Finding the pressure at which Pt (Pm-3m) reaches a wanted shortest interatomic distance

We look for the pressure at which Pt (Pm-3m) has a shortest interatomic distance of 2.628 Å (to within 0.002 Å), using PBE in the unnamed plane-wave code. Runs can be performed at -2, -1, 0, 0.3, 0.7, 1.5, 3, 5, 7.5 and 10 GPa, but not at any intermediate setting.

At 0 GPa, the first result is 2.625 Å.

Because pressure usually brings the atoms closer together, a value that is too low points toward -1 GPa. That run gives 2.629 Å.

That result meets the target of 2.628 Å within the tolerance, and we stop after two runs.

To hit 2.628 Å exactly, interpolation suggests a setting of about -0.750 GPa.